The task is to find, among 12 crystals of space group P-3m1, a crystal with an effective hole mass of 1.16 mₑ, give or take 0.03 mₑ. Calculations with r2SCAN+rVV10, carried out in VASP 6.6.1, are made for one candidate after another. Before these calculations, the crystal structures had been relaxed with a different method, namely rev-vdW-DF2. The minimum direct gap of every candidate is already known from earlier calculations, as the following table shows.

```json
[
  {"candidate": "TiSnS4", "minimum direct gap (eV)": 0.83},
  {"candidate": "Ga2Ge2O5", "minimum direct gap (eV)": 1.22},
  {"candidate": "PtSn2Se2S4", "minimum direct gap (eV)": 1.44},
  {"candidate": "Sr2Bi2Se5", "minimum direct gap (eV)": 0.89},
  {"candidate": "CdPbTe2", "minimum direct gap (eV)": 0.40},
  {"candidate": "Ge2Sb2S5", "minimum direct gap (eV)": 0.49},
  {"candidate": "Sc2Ge2S5", "minimum direct gap (eV)": 1.08},
  {"candidate": "MgGa2H8", "minimum direct gap (eV)": 4.62},
  {"candidate": "Pb2Bi2Se5", "minimum direct gap (eV)": 0.63},
  {"candidate": "ZrSnS4", "minimum direct gap (eV)": 1.85},
  {"candidate": "HfSnS4", "minimum direct gap (eV)": 1.95},
  {"candidate": "MgIn2H8", "minimum direct gap (eV)": 4.02}
]
```

In earlier results for crystals of space group P-3m1, a larger minimum direct gap has mostly been accompanied by a larger effective hole mass. We use this trend to decide which of the candidates to examine.

The search begins with Sc2Ge2S5, which yields 0.37 mₑ.

The result falls short of the target. We therefore choose MgGa2H8, with its larger minimum direct gap of 4.62 eV, and the calculation gives 1.25 mₑ.

The linear estimate based on the two most recent results is a minimum direct gap of about 4.26 eV. MgIn2H8 comes closest among the remaining crystals, at 4.02 eV, and gives 1.14 mₑ.

This crystal is therefore the one the search was looking for.